### Searching crystals of three elements for a target transverse speed of sound

To find which of 10 crystals of three elements reaches a transverse speed of sound of 3.33 km/s within 0.06 km/s, calculations with MACE-MPA-0 in MACE 0.3.16 are made candidate by candidate.

For every candidate the mean atomic mass is already known, as listed below.

```
candidate          mean atomic mass (u)
Mg2GeO4 (P-3m1)                   26.46
Fe3Co4Pd5 (Pmmm)                  77.95
AuRhSn2 (P-3m1)                  134.32
Pd4Se5S3 (R3)                     76.39
NiPtMo2 (P2/m)                   111.42
Ca2LiTl (Heusler)                 72.87
Y4GaN5 (R-3m)                     49.54
CdSnO3 (Pca2_1)                   55.82
Si9SnC2 (P3)                      32.96
Hf4WSi5 (R-3m)                   103.82
```

Since earlier results for crystals of three elements show a higher mean atomic mass mostly going with a lower transverse speed of sound, the candidates are chosen accordingly.

1. For AuRhSn2, the first candidate, the result is 1.65 km/s.
2. Since the result is too low, the next candidate has a lower mean atomic mass. This is CdSnO3, at 55.82 u, and it gives 2.76 km/s.
3. The value falls short, so the choice falls on a lower mean atomic mass: Mg2GeO4 (26.46 u) yields 3.85 km/s.
4. By a linear estimate from the last two results, the target corresponds to a mean atomic mass of about 40.47 u. The closest remaining candidate, Si9SnC2 at 32.96 u, gives 3.34 km/s.

The crystal thus meets the target within the tolerance, and the search ended.